Target: a Debye temperature of 378.4 K for InCuO2 (R-3m), within 6.0 K. Setting: share of In replaced by Sc. Method: MACE-MPA-0 in MACE. The available settings are limited to 0, 33.3, 66.7 and 100 %.

First up is 33.3 %, giving 343.4 K. The value is too low so far. One run is not enough to tell which direction helps, so we try 0 % next, which gives 317.1 K. A linear estimate from the last two runs points to about 78 %. The closest setting we can use is 66.7 %, and it gives 380.4 K. That falls within tolerance, which finishes the search in three runs.